### Finding the biaxial strain in the (0001) plane at which Si7Sn9 (P3m1) reaches a set strain normal to the plane

The aim is to find the biaxial strain in the (0001) plane at which Si7Sn9 (P3m1) has a strain normal to the plane of −1.047 %, to within 0.100 %. The runs use MACE-MPA-0 in MACE 0.3.16. The settings available for the runs are -1.5, -0.75, +0.75 and +1.5 %, and no others.

At +1.5 %, the first result is −1.297 %.

Because a crystal that is stretched in a plane usually gets thinner across it and the current value is too low, the next setting to try is −0.75 %. This yields 0.701 %.

With −0.75 % and +1.5 % on either side of the target, we try +0.75 % in between and get −0.677 %.

No setting meets the tolerance. The target −1.047 % falls between +0.75 % and +1.5 %, two neighbouring settings, and the closer of the two is +1.5 % at −1.297 %. Interpolating linearly between them gives about +1.20 %.